For LiInTl2Cl6 (P-3m1), the strain along [0001] under uniaxial stress giving a volume per atom of 28.9 Å³, with a tolerance of 0.1 Å³, was searched for. The calculations were carried out at the PET-OMat-S level using UPET 0.3.1. For this search, computations are limited to the settings -2, -1, 0, +1 and +2 %.

The starting point was +1 %, for which 29.1 Å³ was found.

A value that is too high has been obtained up to this point. Since stretching a crystal usually gives it more volume, the setting −1 % is selected next, and the result is 28.6 Å³.

Drawing a straight line through the last two points yields about +0.2 % for the target. The next run was therefore performed at 0 %, giving 28.9 Å³.

This lies within the tolerance, and the search is ended.